Using UPET with PET-OMat-S, we calculate the bulk modulus of 11 crystals of the NiAs type one by one until one comes to 42.8 GPa, within 4.0 GPa.

The table lists the volume per atom for each candidate, taken from earlier calculations.

```
candidate	volume per atom (Å³)
NiS	13.33
PtAs	18.28
NiSe	15.39
AlAg	16.87
ScSe	21.05
SmTe	31.61
TaC	11.82
GeSn	25.37
PtSb	21.36
NiTe	18.41
InBi	32.03
```

For crystals of the NiAs type, earlier results link a larger volume per atom to a lower bulk modulus in most cases. Candidates are picked with this in mind.

1. The first result, for AlAg, is 86.2 GPa.
2. Too high. The next choice is PtSb, whose volume per atom of 21.36 Å³ is larger, and its result is 118.2 GPa.
3. PtSb did not follow the expected trend: its result lies further from the target. Other factors besides the volume per atom matter, and the search continues. Since the value is above the target, we turn to SmTe, with a larger volume per atom of 31.61 Å³. It returns 58.1 GPa.
4. Since the value is above the target, we turn to InBi, with a larger volume per atom of 32.03 Å³. It returns 42.4 GPa.

With this, the crystal that was looked for is found.